## Number of layers needed to reach a target band gap in WTe2 (P6_3/mmc)

At which number of layers does the band gap of WTe2 (P6_3/mmc) reach 1.120 eV, within 0.010 eV? This is answered here by calculations with rev-vdW-DF2 in VASP 6.6.1. The data set covers the settings 1, 2, 3 and 4 layers and no others.

The search starts at 4 layers, and the value there is 0.883 eV. Run one used an extreme setting and fell short of the target. With only one direction left to try, 3 layers came next and gave 0.927 eV. Since the last step helped but fell short, we move further, to 2 layers, where the value is 1.020 eV. Going on in the same direction, the next calculation is at 1 layer. It gives 1.124 eV. This meets the target within the tolerance, and the search stops after four runs.